Tuning of the uniaxial stress of ZrHfO4 (P-4m2) by strain along [100] under uniaxial stress

For ZrHfO4 (P-4m2), the strain along [100] under uniaxial stress giving a uniaxial stress of -2.392 GPa within 0.500 GPa is located with PET-OMAD-S calculations in UPET. Only -2, -1, +1 and +2 % are supported as settings for new runs.

The first run, at +2 %, gives 4.764 GPa. It is known that more stretching needs more tensile stress. With the current value too high, +1 % was therefore chosen next, and 2.389 GPa was obtained. The linear estimate based on the last two runs is -1.0 %. Taking the nearest available setting, -1 %, yields -2.476 GPa. This is within the tolerance, and the search ends.

A complete list of the runs, in chronological order, is given below.

| strain (%) | uniaxial stress (GPa) |
|---|---|
| 2 | 4.764 |
| 1 | 2.389 |
| -1 | -2.476 |